At which biaxial strain in the (001) plane does the density of RuAs2 (Pnnm) reach 8.090 g/cm³, within 0.010 g/cm³? This is answered with PBEsol calculations in GPAW 26.7.0. The accessible settings are limited to 0, +0.8, +1.6 and +2.4 %, and no intermediate values can be run.

At 0 %, the first run gives 8.380 g/cm³.

Physically, stretching a crystal usually lowers its density. The value so far being too high, the next run uses +1.6 % and produces 8.185 g/cm³.

Drawing a straight line through the last two results points to about +2.38 %. At +2.4 %, the nearest setting available, the result is 8.087 g/cm³.

The search is complete, since this value is within the tolerance.

For reference, the complete set of runs is collected here in the order they were made.

| strain (%) | density (g/cm³) |
|---|---|
| 0 | 8.380 |
| 1.6 | 8.185 |
| 2.4 | 8.087 |